# Screening crystals that contain barium for a target maximum zone-centre phonon frequency without LO shift

This search looks for a crystal with a maximum zone-centre phonon frequency without LO shift of 300.3 cm⁻¹, within 30.0 cm⁻¹, among 16 crystals that contain barium. The maximum zone-centre phonon frequency without LO shift is calculated with PBEsol in VASP 6.6.1, one candidate at a time.

Earlier calculations give the mean nearest-neighbour distance for every candidate. They are listed below.

```
candidate	structure	mean nearest-neighbour distance (Å)
BaLi2Ga2	I4/mmm	2.75
BaZr2PbO6	Pmm2	2.18
Ba2AsCl	R-3m	3.24
BaPb2As2	P-3m1	2.97
BaCaTi2O6	Amm2	2.00
BaTiO3	R-3	2.05
BaScSiH	P-6m2	2.50
BaIF	half-Heusler	3.26
BaAuP	P6_3/mmc	2.80
K3BaSe2I	P4/mmm	3.31
BaTi2PbO6	I4mm	2.04
Ba2ZrTiO6	P4mm	2.14
BaCaTi2O6	I-42m	2.09
BaCd2P2	P-3m1	2.76
BaPbPI	Pmm2	2.95
BaS	P6_3/mmc	3.06
```

Among crystals that contain barium, a larger mean nearest-neighbour distance mostly goes with a lower maximum zone-centre phonon frequency without LO shift. The search uses this to choose the next candidate.

The first candidate is BaScSiH. Its maximum zone-centre phonon frequency without LO shift comes out as 755.1 cm⁻¹. The value exceeds the target. A crystal with a larger mean nearest-neighbour distance is chosen next: BaIF, at 3.26 Å. It gives 125.5 cm⁻¹. A straight line through the last two results puts the target at a mean nearest-neighbour distance of about 3.05 Å. Among the remaining candidates, BaS comes nearest, at 3.06 Å. It gives 183.7 cm⁻¹. From the two latest results, a linear estimate puts the target at a mean nearest-neighbour distance of 2.66 Å. The next candidate is BaLi2Ga2, whose mean nearest-neighbour distance is 2.75 Å. The calculation gives 315.7 cm⁻¹. This crystal is the one that was looked for. The search ends here.